On the strain along [0001] under uniaxial stress required for a given transverse strain of Ti6GaBSb (P-6)

The task is to find the strain along [0001] under uniaxial stress at which the transverse strain of Ti6GaBSb (P-6) reaches 0.34 %, within 0.03 %. This is answered by calculations with MACE-MPA-0 in MACE. Runs are possible at -1, -0.5, +0.5 and +1 %, and at no intermediate or other setting.

Starting at +0.5 %, the calculation gives -0.18 %.

The result so far is too low, and since a crystal that is stretched in one direction usually shrinks across it, the setting -1 % is the appropriate next step. It gives 0.35 %.

The result agrees with the target of 0.34 % within the tolerance, so the search is complete after two runs.

Interpolated between the runs, the value 0.34 % itself lies at about -0.972 %.